At which biaxial strain in the (001) plane does the density of AlGa3SbAs2P (Pm) come to 4.88 g/cm³, within 0.01 g/cm³? This was answered with PBEsol calculations in VASP. Runs were possible only at -1.5, -0.75, 0, +0.75 and +1.5 %.

A first calculation at 0 % returned 4.78 g/cm³. The value so far was too low. Since stretching a crystal usually lowers its density, the next run used -0.75 %, which gave 4.83 g/cm³. A straight line through the two latest runs gave about -1.50 % for the target, so the next run was at -1.5 %, the closest available. It gave 4.88 g/cm³. With 4.88 g/cm³ at -1.5 %, the target of 4.88 g/cm³ was reached after three runs.